The goal is to find, among 10 crystals of space group Pa-3, one with a minimum direct gap of 1.39 eV to within 0.07 eV. We compute the minimum direct gap candidate by candidate, using LDA in GPAW.

Earlier calculations have the mean nearest-neighbour distance for all the candidates, listed below.

| candidate | mean nearest-neighbour distance (Å) |
|---|---|
| AlN | 1.8213 |
| PdP2 | 2.2426 |
| PtAs2 | 2.4345 |
| PtN2 | 1.6222 |
| ZnSe2 | 2.4408 |
| PtP2 | 2.2454 |
| CdSe2 | 2.4969 |
| SiO2 | 1.8126 |
| SnO2 | 2.0635 |
| MgSe2 | 2.4725 |

Going by earlier results for crystals of space group Pa-3, those whose mean nearest-neighbour distance is larger mostly have a minimum direct gap that is smaller. That steers the next pick.

1. Our first calculation is for CdSe2, which comes to 0.71 eV.
2. This undershoots. The search turns to PtP2, whose mean nearest-neighbour distance is smaller at 2.2454 Å. The result is 1.57 eV.
3. The value is too high. A crystal with a larger mean nearest-neighbour distance is taken next, PtAs2 (2.4345 Å), and gives 1.05 eV.

Between 2.2454 Å and 2.4345 Å: that's the mean nearest-neighbour distance the wanted crystal should have, judging by the results and the rule we followed. Unfortunately, none of the untried candidates has a mean nearest-neighbour distance in that interval, so there's nothing left to pick. Of the three runs we made, the one that got nearest was for PtP2, at 1.57 eV.